The question addressed here is which isotropic strain yields a volume per atom of 91.15 Å³ for Rb (bcc), within 0.50 Å³. It is answered by PBE calculations in the unnamed plane-wave code. Only the settings -3, -2.5, -2, -1.5, -1, -0.5, 0, +0.5, +1, +1.5, +2, +2.5 and +3 % could be sampled in the runs.

The initial run is performed at -3 % and gives 83.41 Å³. It is known that a stretched lattice has more volume per atom. With the value so far too low, 0 % was therefore calculated next, giving 91.39 Å³. The value of 91.39 Å³ at 0 % lies within the tolerance, so the search is concluded after two runs. The setting that would give exactly 91.15 Å³ is estimated by interpolation to be about -0.090 %.